We need the pressure that brings the density of K3Sb (Fm-3m) to 2.73 g/cm³, within 0.01 g/cm³. Runs are made with MACE-MPA-0 in MACE. We can run at 0, 0.5, 1 and 1.5 GPa and at no other setting.

The first run is at 0 GPa. It gives 2.65 g/cm³.

The value so far is too low. Since pressure raises the density, the next setting is 0.5 GPa. It gives 2.73 g/cm³. That meets the target of 2.73 g/cm³ within the tolerance. No further runs are needed.